Which strain along [100] under uniaxial stress gives Mo4Se7S (Pm) an effective hole mass of 0.917 mₑ, within 0.007 mₑ? We find out by calculation with PBE+D3(BJ) in VASP 6.6.1. Runs are available only at -2.4, -1.2, 0, +1.2 and +2.4 %.

We begin at 0 %. The result is 0.899 mₑ. Too low so far. We cannot yet tell which way to move. The second run, at +2.4 %, yields 0.837 mₑ. A straight line through the last two runs reaches the target at about -0.7 %. The nearest available setting is -1.2 %. It gives 0.936 mₑ. The search ends without a match. Settings -1.2 % and 0 % sit next to each other. Their results enclose 0.917 mₑ. Neither is close enough. The best run is 0 %, giving 0.899 mₑ. A linear estimate places the target at about -0.6 %.